Calculations with LAK, run in VASP, are used here to find which of 10 crystals of space group R3m has a band gap of 2.29 eV, within a tolerance of 0.09 eV, testing one candidate at a time. The crystal structures used here had been relaxed beforehand with a different method, PBE.

The mean atomic mass needs no new calculation, since it is known for every candidate. Here it is.

```
candidate   mean atomic mass (u)
SnSb2P2I2                  96.85
Mg2ZnGeO4                  31.33
GaIn3Sb2P2                 89.96
CdPbSeS                   107.66
GaAlP2                     39.66
Ga2Sb3AsP4                 70.35
Sc2GaInN4                  41.31
Al2Ga2As3P                 56.14
ZnCd3HgTe5                124.12
Cd2TeSe                   107.85
```

In earlier results for crystals of space group R3m, the mean atomic mass and the band gap have mostly moved in opposite directions, so that a higher mean atomic mass meant a smaller band gap. The search follows this trend.

1. The first candidate is ZnCd3HgTe5, whose band gap comes out at 0.69 eV.
2. Since the value falls short, the search moves to Al2Ga2As3P, whose mean atomic mass of 56.14 u is lower. It gives 1.79 eV.
3. Too low, so we move to a lower mean atomic mass. The choice is GaAlP2, whose mean atomic mass is 39.66 u, and its result is 2.33 eV.

This result is within the tolerance, and so this crystal is the answer to the search.